Locating the pressure at which Mg2SeS (P3m1) reaches a target band gap

The aim is to find the pressure that brings the band gap of Mg2SeS (P3m1) to 2.51 eV, within 0.02 eV. We answer this with LDA in FLEUR. All calculations use structures that we first relax with PBE. The available settings are limited to 0, 1, 2 and 4 GPa.

A first run at 2 GPa gives a value of 2.66 eV.
The result lies above the target, so we probe 0 GPa to see which way the value moves. This run gives 2.50 eV.
This value is within the tolerance, which ends the search.
Interpolating between the runs, we estimate that exactly 2.51 eV is reached at about 0.12 GPa.